### The biaxial strain in the (10-10) plane at which MoP (WC type) attains a given mean nearest-neighbour distance

The task is to find the biaxial strain in the (10-10) plane that brings the mean nearest-neighbour distance of MoP (WC type) to 2.4743 Å, within 0.0020 Å, with PBE calculations in VASP 6.6.1. No settings other than -2, -1, 0, +1 and +2 % were accessible to the calculations.

The first run, at 0 %, gives 2.4605 Å. Since stretching a crystal usually moves its atoms apart and the present value is too low, +1 % is the natural next setting. It yields 2.4667 Å.

A linear estimate from the last two runs puts the target near +2.2 %. The closest setting available is +2 %, which gives 2.4729 Å. This is close enough to the target, and three runs suffice.